**Screening crystals that contain phosphorus for a target maximum zone-centre phonon frequency without LO shift**

Target: a maximum zone-centre phonon frequency without LO shift of 461.3 cm⁻¹, within 9.0 cm⁻¹, among 13 crystals that contain phosphorus. Each candidate is calculated in turn with PET-OMAD-S in UPET. For each candidate, the bulk modulus is already known from earlier calculations:

| candidate | structure | bulk modulus (GPa) |
|---|---|---|
| Ga2In4As3P3 | P3m1 | 61 |
| Ga5As2P2N | R3m | 80 |
| Al6GaBP8 | P-42m | 89 |
| Al2B6AsP7 | P3m1 | 126 |
| Al2InAsP2 | Imm2 | 72 |
| Al4SbAs2P | I-42m | 66 |
| Al2InAsP2 | I-4m2 | 71 |
| AlIn6As2P5 | I4mm | 65 |
| ZnAlPS | R3m | 78 |
| Li6AsP | P4/mmm | 36 |
| Al5AsP4 | I-4m2 | 80 |
| K4ZnAsP | R3m | 17 |
| Al3As2P | Imm2 | 72 |

For crystals that contain phosphorus, earlier results link a higher bulk modulus to a higher maximum zone-centre phonon frequency without LO shift in most cases. The choice of candidates follows that trend.

Starting with Al2B6AsP7 gives a maximum zone-centre phonon frequency without LO shift of 744.7 cm⁻¹. Too high. Moving to a lower bulk modulus, the next candidate is Ga2In4As3P3 (61 GPa), which gives 349.9 cm⁻¹. Too low. Moving to a higher bulk modulus, the next candidate is Al6GaBP8 (89 GPa), which gives 595.1 cm⁻¹. That is too high, so a crystal with a lower bulk modulus is next: AlIn6As2P5, with a bulk modulus of 65 GPa. It gives 373.7 cm⁻¹. Next, Al5AsP4, picked for its higher bulk modulus of 80 GPa because the last value was too low. It returns 465.7 cm⁻¹. That matches the target of 461.3 cm⁻¹, and the search ends after five runs.